## The pressure required for a target lattice parameter c of Sr2TiSnO6 (P4/mmm)

At which pressure does the lattice parameter c of Sr2TiSnO6 (P4/mmm) reach 7.9708 Å, within 0.0060 Å? PBE+U calculations in the unnamed plane-wave code answer this. Calculations are available only at the following settings: 0, 2, 4 and 8 GPa.

The run at 0 GPa comes first and gives 8.0351 Å.

Because pressure usually shortens the lattice parameters and the value so far is too high, 2 GPa is the setting to try next. It gives 8.0026 Å.

A straight line through the two latest runs gives about 4.0 GPa. Rounded to the nearest setting, 4 GPa, the run yields 7.9717 Å.

The result meets the target of 7.9708 Å within the tolerance, so no further run is needed. The search took three runs.

The runs appear in the table below in the order in which they were carried out.

```
pressure (GPa)   c (Å)
0               8.0351
2               8.0026
4               7.9717
```